Locating a prescribed minimum direct gap among crystals of space group P4/mmm

Which of 13 crystals of space group P4/mmm has a minimum direct gap of 3.37 eV, to within 0.06 eV? To answer this, candidates are calculated one after another with r2SCAN+D3(BJ), using VASP.

The candidates and their formation energies, as known from earlier calculations, are summarised below.

<table>
<tr><th>candidate</th><th>formation energy (eV/atom)</th></tr>
<tr><td>K2ZnH2Br2</td><td>-0.932</td></tr>
<tr><td>K2CaH2Br2</td><td>-1.391</td></tr>
<tr><td>K2SrH2Br2</td><td>-1.357</td></tr>
<tr><td>Rb2CdCl2F2</td><td>-2.364</td></tr>
<tr><td>K2CdI2F2</td><td>-2.135</td></tr>
<tr><td>Rb2CaH2Cl2</td><td>-1.491</td></tr>
<tr><td>K2CdCl2F2</td><td>-2.351</td></tr>
<tr><td>Cs2CaH2Cl2</td><td>-1.498</td></tr>
<tr><td>Na4SrTe2F2</td><td>-1.824</td></tr>
<tr><td>K2CdH2Br2</td><td>-0.995</td></tr>
<tr><td>Na2CdCl2F2</td><td>-2.131</td></tr>
<tr><td>Na2CaH2Cl2</td><td>-1.301</td></tr>
<tr><td>K2CdBr2F2</td><td>-2.278</td></tr>
</table>

Among crystals of space group P4/mmm, earlier results indicate that a higher formation energy mostly goes with a smaller minimum direct gap. The selection of candidates is guided accordingly.

The first candidate is Cs2CaH2Cl2, whose minimum direct gap comes out as 4.36 eV.

Because the result is too high, a candidate with a higher formation energy followed, namely K2CdH2Br2 with -0.995 eV/atom. The calculated value is 3.36 eV.

This crystal is therefore the one sought, and the search is concluded after two runs.